Which biaxial strain in the (001) plane brings the in-plane stress of Ga3AlAs4 (Pm) to -3.388 GPa, give or take 0.300 GPa? The answer comes from PET-MAD-S 1.6 calculations in UPET 0.3.1. Results are available for -2, -1, +1 and +2 %, and nowhere in between.

The search opens with a run at +2 %, which gives 2.932 GPa.

The value so far is too high. Since more stretching needs more tensile stress, the next run uses -1 %, which gives -1.639 GPa.

Drawing a straight line through the last two results puts the target near -2.1 %. The closest setting on offer, -2 %, gives -3.414 GPa.

With the target of -3.388 GPa met within the tolerance, the search ends.